Among 8 crystals that contain calcium, one with a Young's modulus of 102.41 GPa, within 10.00 GPa, is wanted. Calculations with LDA in Quantum ESPRESSO treat one candidate at a time.

The formation energy of each candidate has been calculated before. The table that follows reports these results.

```
candidate  structure  formation energy (eV/atom)
Ca2SiGeO6      Fm-3m                     -2.9578
CaF2        fluorite                     -4.2179
Ca2PBr          R-3m                     -1.7562
CaO        rock salt                     -3.3702
Ca4SeO3        Pm-3m                     -2.6501
SrCaTi2O6      Fm-3m                     -3.5352
Ca2PI           R-3m                     -1.6240
Ca2PCl          R-3m                     -1.8232
```

Among crystals that contain calcium, a higher formation energy has in earlier results mostly gone together with a lower Young's modulus. The search draws on this tendency.

We begin with Ca2PI, which gives 64.21 GPa.

The value lies below the target. A lower formation energy is called for, and Ca2PCl, at -1.8232 eV/atom, gives 67.98 GPa.

Through the two latest results we draw a straight line, which meets the target near a formation energy of -3.6424 eV/atom. We take SrCaTi2O6, with -3.5352 eV/atom, and obtain 304.31 GPa.

Since the value is too high, the next candidate should have a higher formation energy. For Ca4SeO3 (-2.6501 eV/atom), the result is 153.40 GPa.

The search ends without a match. On the results so far and the rule that guided the search, the wanted crystal should have a formation energy between -2.6501 eV/atom and -1.8232 eV/atom. None of the untried candidates lies in that range. The closest result was that of Ca2PCl, at 67.98 GPa.